Aim of this series: the biaxial strain in the (001) plane giving AlCuSiSe4 (I-4) a maximum zone-centre phonon frequency without LO shift of 397.47 cm⁻¹ within 2.00 cm⁻¹, found from runs with PBE in the unnamed code. Settings available for the runs: -3, -1.5, 0, +1.5 and +3 %. Nothing in between could be run.

First run at -1.5 %: 406.01 cm⁻¹.

Too high. With only one point the direction was not known, so a second run followed at 0 %, giving 398.04 cm⁻¹.

The search ended here, since the result was inside the tolerance. Total: two runs.